The task is to find, among 13 crystals that contain strontium, a crystal whose longitudinal speed of sound is 3.991 km/s to within 0.100 km/s. I run LDA calculations in Quantum ESPRESSO for one candidate after another.

For every candidate I already know the mean atomic mass, as the following table shows.

```
candidate                  mean atomic mass (u)
Sr3SnTe4 (Pm-3m)                          111.5
SrCaO2 (P4/mmm)                            39.9
LiSrH3 (cubic perovskite)                  19.5
SrPb3S4 (Pm-3m)                           104.7
SrLaCu4Si4 (Cmmm)                          59.3
SrF2 (fluorite)                            41.9
SrSn3Te4 (Pm-3m)                          119.3
SrMgGe (half-Heusler)                      61.5
SrSe (rock salt)                           83.3
Sr4TeS3 (Pm-3m)                            71.8
SrO (rock salt)                            51.8
SrLa3 (Cu3Au type)                        126.1
SrCaBrN (P2/m)                             55.4
```

Earlier results on crystals that contain strontium link a higher mean atomic mass to a lower longitudinal speed of sound in most cases, and I rely on that when picking candidates. I start with SrO, whose longitudinal speed of sound comes out as 6.000 km/s. Since the value is too high, I choose a crystal with a higher mean atomic mass, namely Sr3SnTe4 at 111.5 u. Its result is 3.608 km/s. Fitting a straight line through the two latest results, I estimate a mean atomic mass of about 101.9 u. No remaining crystal is closer than SrPb3S4, with 104.7 u, which gives 3.960 km/s. So this is the crystal the search was after, and I stop here.